We searched 16 crystals that contain mercury for one with a density of 5.53 g/cm³, within 0.10 g/cm³. Each candidate was calculated in turn with PET-OMat-S in UPET.

Below, the candidates are listed with their known mean atomic mass.

\begin{tabular}{lrr}
\hline
candidate & structure & mean atomic mass (u) \\
\hline
Hg3SeS2 & I-4m2 & 124.14 \\
Zn3Cd4HgTe8 & C2 & 116.70 \\
ZnCdHgS3 & Cm & 79.09 \\
KHgSb & P-6m2 & 120.48 \\
Mg3Hg2SeS4 & R3m & 68.13 \\
HgAsSe2 & R-3m & 108.36 \\
Cd3HgTe2S2 & P3m1 & 107.14 \\
Mg2HgTe2S & P3m1 & 89.41 \\
CdHg6Te4Se3 & R3m & 147.38 \\
Mg2Hg2TeSe3 & R3m & 101.79 \\
Zn2CdHgSe4 & P3m1 & 94.96 \\
ZnHgSe2 & P6\_3mc & 105.98 \\
CuAgHgGeTe4 & Ama2 & 119.38 \\
Zn3CdHgTe5 & Cm & 114.71 \\
Hg4TeSeS2 & Pmm2 & 134.13 \\
Mg3HgTe4 & P-43m & 97.99 \\
\hline
\end{tabular}

Among crystals that contain mercury, a higher mean atomic mass mostly goes with a higher density, according to earlier results. This trend guided the search. For Mg3HgTe4, the first candidate, the density is 4.63 g/cm³. To raise the result, we chose Zn3Cd4HgTe8, whose mean atomic mass is higher (116.70 u). This gives 5.75 g/cm³. A straight line through the last two results puts the target at a mean atomic mass of about 113.02 u. Of the remaining candidates, Zn3CdHgTe5 comes nearest (114.71 u). It gives 5.92 g/cm³. For Zn3CdHgTe5, the value went the wrong way. The mean atomic mass alone does not decide the result. To lower the result, we chose Cd3HgTe2S2, whose mean atomic mass is lower (107.14 u). This gives 5.70 g/cm³. A straight line through the last two results points to a mean atomic mass near 101.29 u. The nearest candidate left is Mg2Hg2TeSe3 (101.79 u), and it gives 5.53 g/cm³. This is the crystal that was sought.